**Locating a crystal with a set volume per atom among crystals that contain gallium**

Which of 13 crystals that contain gallium has a volume per atom of 16.9 Å³, within 0.3 Å³? The volume per atom is calculated with PBE in Quantum ESPRESSO, one candidate at a time.

Each candidate is listed with its known mean atomic mass:

```
candidate	structure	mean atomic mass (u)
YGa3N4	Pm-3m	44.26
Ga3Ge	P6_3/mmc	70.45
Ga4SbN3	P-43m	55.33
Ga2Cu	antifluorite	67.66
YGaPbO4	I4mm	61.40
Y4AlGaN6	P-3m1	44.70
Li4AlGa2InO8	C2	27.31
Ga2CdO4	spinel	45.12
Al2Ga2SbN3	P3m1	44.65
GaInN2	Pmc2_1	53.14
Ga4AsPN2	Pmm2	51.60
Ga2InN3	Cm	49.38
Ga2SbN	P-4m2	68.80
```

Within crystals that contain gallium, earlier results show mean atomic mass and volume per atom mostly rising together, a higher mean atomic mass with a larger volume per atom. This guides the search.

1. For Li4AlGa2InO8, the first candidate, the volume per atom is 11.9 Å³.
2. The result lies below the target, so Ga2InN3 is tried next, as its mean atomic mass is higher (49.38 u). It gives 13.1 Å³.
3. The value lies below the target, so Ga2Cu is chosen for its higher mean atomic mass, 67.66 u. It yields 16.7 Å³.

The result is within the tolerance. This crystal is the one sought, found after three runs.